Strain along [110] under uniaxial stress required for a target Fermi velocity in AlCuPt2 (P4/mmm)

At which strain along [110] under uniaxial stress does the Fermi velocity of AlCuPt2 (P4/mmm) come to 6.215 ×10⁵ m/s, to within 0.040 ×10⁵ m/s? Calculations with PBEsol in SIESTA are used to find out. Settings other than -1.5, 0, +1.5 and +3 % cannot be run.

At 0 %, the calculated value is 6.036 ×10⁵ m/s. The value lies below the target. To fix the direction, a further run at +1.5 % is made. It gives 6.236 ×10⁵ m/s.

This meets the target of 6.215 ×10⁵ m/s within the tolerance, and the search stops here. For exactly 6.215 ×10⁵ m/s, interpolation between the runs gives a setting of about +1.34 %.